Strain along [001] under uniaxial stress as a control on the volume per atom of Ga2Te5 (I4/m)

The aim is to find the strain along [001] under uniaxial stress at which Ga2Te5 (I4/m) attains a volume per atom of 31.756 Å³, to within 0.050 Å³. Calculations with AM05 in VASP 6.6.1 provide the answer. Runs are available at -2.4, -1.2, 0, +1.2 and +2.4 % and at no other settings.

The search starts at 0 %, where the result is 31.259 Å³. The value so far is too low. Since stretching a crystal usually gives it more volume, the search moves to +2.4 %, which gives 31.776 Å³. This meets the target of 31.756 Å³ within the tolerance, so no further runs are needed.